# Crystals that contain calcium: identification of a crystal with a specified effective hole mass

Which of 8 crystals that contain calcium has an effective hole mass of 1.282 mₑ within 0.060 mₑ? To answer this, the effective hole mass was calculated candidate by candidate using PBE in CP2K. Values of the minimum direct gap from earlier calculations are collected below for all candidates.

| candidate | minimum direct gap (eV) |
|---|---|
| Sr3CaPtO6 (R-3c) | 2.3 |
| CaZn5O6 (P-4m2) | 1.0 |
| CaCl2 (rutile) | 5.3 |
| Ca2ZnN2 (I4/mmm) | 1.0 |
| BaCa3O4 (C2/m) | 3.1 |
| Ca2PbF6 (P-3m1) | 5.0 |
| Ca3In2N4 (C2/c) | 0.8 |
| CaZnCdS3 (P3m1) | 1.5 |

Earlier results for crystals that contain calcium show that those with a larger minimum direct gap mostly have a larger effective hole mass. This trend guided the choice of candidates. The first candidate is Ca2PbF6, with an effective hole mass of 4.528 mₑ. Too high. Moving to a smaller minimum direct gap, the next candidate is Ca3In2N4 (0.8 eV), which yields 0.390 mₑ. Connecting the last two results by a straight line gives a minimum direct gap of about 1.7 eV for the target. The next candidate, CaZnCdS3 (1.5 eV), gives 0.676 mₑ. Linear estimate: a minimum direct gap of about 3.0 eV. Nearest remaining candidate: BaCa3O4, with 3.1 eV. Result: 0.979 mₑ. The search ended without a match. From the results obtained and the selection rule, the target crystal is expected to have a minimum direct gap between 3.1 eV and 5.0 eV, but none of the untried candidates falls in this interval. The closest value was obtained for BaCa3O4, at 0.979 mₑ.